Crystals of space group C2/c that contain oxygen: locating a crystal with a chosen band gap

We search 8 crystals of space group C2/c that contain oxygen for a band gap of 1.9 eV. The tolerance is 0.2 eV. Candidates are calculated one after the other with r2SCAN+rVV10 in VASP 6.6.1. Known values of volume per atom from earlier calculations:

| candidate | volume per atom (Å³) |
|---|---|
| Hg2MoO4 | 16.1 |
| NaMgBO3 | 9.7 |
| OsO4 | 14.7 |
| Hg2WO4 | 16.1 |
| FeO4 | 12.3 |
| RuO4 | 14.1 |
| LiMgBO3 | 8.9 |
| CrHg2O4 | 16.1 |

In earlier results for crystals of space group C2/c that contain oxygen, a smaller band gap mostly comes with a larger volume per atom. Candidates are chosen with this in mind.

1. We start with RuO4. It gives 2.5 eV.
2. Too high, so a crystal with a larger volume per atom is tried: OsO4, at 14.7 Å³, which gives 3.4 eV.
3. For OsO4, the value went the wrong way. The volume per atom alone does not decide the result. We continue. Since the value is too high, we try Hg2MoO4. Its volume per atom of 16.1 Å³ is larger. The result is 1.8 eV.

The tolerance is met. The search is complete after three runs.